Finding the share of S replaced by Se that gives AgGaS2 (I-42d) the wanted lattice parameter c

At what share of S replaced by Se does the lattice parameter c of AgGaS2 (I-42d) come to 10.4510 Å, to within 0.0300 Å? I looked for it with LDA, run in CP2K 2026.2. The runs are limited to 0, 25, 50, 75 and 100 %.

At 75 %, the first result is 10.8591 Å. That is too high. One run doesn't show which way to go, so I made a second one at 100 %. It gives 11.0646 Å.

Drawing a straight line through the last two points puts the target near 25 %. The nearest setting I can use is 25 %. It gives 10.5971 Å. From the last two runs, a linear estimate gives about 2 %. The closest available choice is 0 %. The result there is 10.4487 Å. This one is within the tolerance. The search is finished.

Here are all the runs, in the order I made them.

```json
[
  {"share replaced (%)": 75, "c (Å)": 10.8591},
  {"share replaced (%)": 100, "c (Å)": 11.0646},
  {"share replaced (%)": 25, "c (Å)": 10.5971},
  {"share replaced (%)": 0, "c (Å)": 10.4487}
]
```